The target was a c-axis lattice thermal conductivity at 300 K of 259 W/(m K), within 2 W/(m K), for AlN (wurtzite), to be reached by choosing the strain along [11-20] under uniaxial stress. The calculations were done with PET-OMAD-S in UPET 0.3.1. The settings open to the runs were limited to 0, +1, +2 and +3 %.

At 0 %, the first result was 279 W/(m K).

Because the first run had already used an extreme setting and its value was too high, the search could only move in one direction. The next run used +1 %, which gave 276 W/(m K).

This moved toward the target without reaching it, so the search continued in the same direction to +3 %, which gave 252 W/(m K).

The straight line through the two latest points met the target at about +2.4 %. At +2 %, the nearest available setting, the result was 264 W/(m K).

The search ended without a match. Settings +2 % and +3 % are neighbours, and their results bracketed 259 W/(m K), yet both fell outside the tolerance. +2 % came closest at 264 W/(m K), and linear interpolation placed the target near +2.4 %.